Search among crystals that contain calcium for a target transverse speed of sound

The aim was to find which of 16 crystals that contain calcium had a transverse speed of sound of 2.468 km/s, within 0.070 km/s. The transverse speed of sound was calculated with PET-OMat-S in UPET 0.3.1 for one candidate at a time.

The mean atomic mass of each candidate was already known and is listed in the following table.

```
candidate      structure  mean atomic mass (u)
Ba2Ca3As2O2       I4/mmm                    64
CaIr2O6            P-31m                    58
Ca2NiH4             Cmmm                    20
CaPbH4            Pmn2_1                    42
Sr4Ca4Ge3Sn           Pm                    71
CaAg3Pt2          P6/mmm                   126
CaNi2        cubic Laves                    52
Sr7CaIn2Bi2         Fmm2                   108
CaTi2S4             Imma                    38
CaScGa8             C2/m                    64
Ca3AsBr3           Pm-3m                    62
Ca4I5Br3              Cm                    86
Sr2CaAsBr3        P4/mmm                    76
Ca4SiGe7             R3m                    58
SrCa5Li3Pt3           Cm                    75
Ca3LaIn4           I-4m2                    90
```

Among crystals that contain calcium, a higher mean atomic mass had been found mostly to go with a lower transverse speed of sound in earlier results. The search made use of this trend.

Ca4SiGe7 was calculated first, and its transverse speed of sound was found to be 3.097 km/s.

To lower the result, a candidate with a higher mean atomic mass was selected, namely Ca4I5Br3 (86 u). It gave 1.391 km/s.

By a linear estimate from the two latest results, the target corresponds to a mean atomic mass of about 68 u. The closest remaining candidate, Sr4Ca4Ge3Sn at 71 u, yielded 2.310 km/s.

As the value fell short of the target, the next candidate was Ba2Ca3As2O2, whose mean atomic mass was lower at 64 u. The result was 2.517 km/s.

With this result the search was complete, as the crystal met the target.